Here we search for the share of Mg replaced by Zn that gives Mg2SnO4 (Pbam) a formation energy of -1.8407 eV/atom, within 0.0400 eV/atom, using PBE in the unnamed code. Keep in mind that runs can be done at 0, 25, 50, 75 and 100 % and nowhere in between.

The first run, at 25 %, gives -2.0151 eV/atom. The value is too low. With only one run we cannot yet tell which direction raises it, so a second run follows at 75 %: -1.6481 eV/atom. From the last two runs, a linear estimate puts the target at about 49 %. At 50 %, the nearest available setting, the result is -1.8341 eV/atom. That is close enough to the target of -1.8407 eV/atom, and we are done after three runs.

The following table summarises each run in the order of calculation.

\begin{tabular}{lr}
\hline
share replaced (\%) & formation energy (eV/atom) \\
\hline
25 & -2.0151 \\
75 & -1.6481 \\
50 & -1.8341 \\
\hline
\end{tabular}